The target was a maximum zone-centre phonon frequency without LO shift of 1620.0 cm⁻¹ for C (single layer), within 20.0 cm⁻¹, reached by varying the strain along a shortest lattice vector under uniaxial stress. The calculations used LCBOP in LAMMPS 22 Jul 2025. Runs were possible only at -3, -1.5, 0, +1.5 and +3 %.

The search started at 0 %, which gave 1526.2 cm⁻¹. Too low, but one point did not fix the direction. A second run at -1.5 % gave 1589.6 cm⁻¹. The direction was right, the step too small. The next run, at -3 %, gave 1669.1 cm⁻¹. No setting met the tolerance. The target of 1620.0 cm⁻¹ lay between the results for -3 % and -1.5 %, two neighbouring settings, but neither result came within the tolerance. The closest was -1.5 %, at 1589.6 cm⁻¹. A linear interpolation between the two results reached the target at about -2.1 %.